# Finding the strain along [1-100] under uniaxial stress that gives NaCoO2 (R-3m) a chosen volume per atom

The question here is at which strain along [1-100] under uniaxial stress the volume per atom of NaCoO2 (R-3m) reaches 9.355 Å³, to within 0.005 Å³. We answer it with WC calculations in SIESTA. The runs are restricted to -1, -0.5, 0, +0.5 and +1 %. No other settings can be used.

The search begins with a run at 0 %, giving 9.378 Å³.
So far the result is too high, and we know that stretching a crystal usually gives it more volume. That points to -1 % as the next setting. It gives 9.330 Å³.
From a straight line through the last two runs, the target should lie near -0.48 %. A run at -0.5 %, the nearest setting on offer, gives 9.354 Å³.
That is within the tolerance, and the search is complete.